# A crystal with a chosen effective hole mass from among crystals that contain phosphorus

Using VASP with PBE+D3(BJ), we calculate the effective hole mass of 14 crystals that contain phosphorus, one at a time, until one reaches 0.318 mₑ within 0.040 mₑ. From earlier calculations, the candidates have the following values of band gap.

```
candidate	structure	band gap (eV)
Si2AsP	Cm	0.678
AlB5P3N3	C2	1.172
GePN3	Amm2	0.764
B2PN	Cmm2	0.602
TiPBr	P3m1	1.101
SiPCl	Ima2	1.396
Ba3Na3BiP2	P-6	0.495
SnPF	P3m1	0.514
SiGe5AsP5	Cm	0.353
Li2P3	C2/m	0.836
Al4As3P	Cm	1.402
Ga2PBr	R3m	1.229
Al2B4PN5	Amm2	0.975
Ta2BiPS4O4	Cm	2.141
```

In earlier results for crystals that contain phosphorus, candidates with a larger band gap were mostly those with a larger effective hole mass. This informs which one we try next.

The first result, for Ba3Na3BiP2, is 0.218 mₑ.

The result is below the target. Next is B2PN, with a larger band gap of 0.602 eV, giving 0.466 mₑ.

The value is above the target. The next candidate should have a smaller band gap. SnPF has 0.514 eV, and it gives 0.312 mₑ.

With this result the crystal meets the target of 0.318 mₑ, and we stop after three runs.